## Search among crystals that contain zinc for a given mean nearest-neighbour distance

I am looking for a crystal among 12 crystals that contain zinc whose mean nearest-neighbour distance is 2.4003 Å, give or take 0.0100 Å. Each candidate is calculated separately with LDA in GPAW 26.7.0.

The mean atomic mass is already known for every candidate and is listed below.

| candidate | structure | mean atomic mass (u) |
|---|---|---|
| ZnTe | P6_422 | 96 |
| MgZnCu | Imma | 51 |
| ZnBeCdTe3 | P3m1 | 95 |
| HfZn6W | P4/mmm | 94 |
| BaSrZnMoO6 | F-43m | 48 |
| TiZnRh2 | Heusler | 80 |
| ZnCu2SiTe4 | I-42m | 91 |
| ZnPb2Te3 | P-3m1 | 144 |
| Li2Zn4PdPt | R-3m | 72 |
| Zn2AsBr | R3m | 71 |
| Zn6TeSe5 | R3 | 76 |
| LuZn3As2P | P-6m2 | 79 |

I picked the candidate using earlier results for crystals that contain zinc, where the mean nearest-neighbour distance is mostly larger when the mean atomic mass is higher.

1. I began with BaSrZnMoO6. Its mean nearest-neighbour distance comes out as 2.0894 Å.
2. That is too low, so the next candidate should have a higher mean atomic mass. I chose TiZnRh2, whose mean atomic mass is 80 u. It gives 2.5855 Å.
3. A straight line through the last two results puts the target at a mean atomic mass of about 68 u. Of the remaining candidates, Zn2AsBr comes nearest (71 u), and it gives 2.3939 Å.

This is the crystal I was looking for, so the search ends here.